Finding a crystal with a wanted longitudinal speed of sound among crystals of space group Pm

Target: a longitudinal speed of sound of 3.49 km/s, within 0.10 km/s, among 10 crystals of space group Pm. Candidates are computed one by one using PET-OMat-S in UPET. Earlier calculations give the mean nearest-neighbour distance of each candidate:

| candidate | mean nearest-neighbour distance (Å) |
|---|---|
| Co2NiPtSi4 | 2.309 |
| Co2Ni8PdPt | 2.453 |
| Mg3ZnCd4Te5Se3 | 2.688 |
| Ga3In3SbAsP4 | 2.489 |
| Pd3Pt2RuSi3 | 2.426 |
| ZnAl2SnN4 | 1.935 |
| Cs4SnPb3I12 | 3.353 |
| Ti2V2Si3Sn | 2.501 |
| HfTiN | 2.147 |
| AlGaIn8As8P2 | 2.590 |

The choice is guided by earlier results for crystals of space group Pm: where the mean nearest-neighbour distance is larger, the longitudinal speed of sound is mostly lower.

The first candidate is Co2Ni8PdPt, with a longitudinal speed of sound of 5.39 km/s. Too high. Next is Mg3ZnCd4Te5Se3, with the larger mean nearest-neighbour distance of 2.688 Å, giving 3.48 km/s. This lies close enough to the target of 3.49 km/s, which makes this crystal the answer.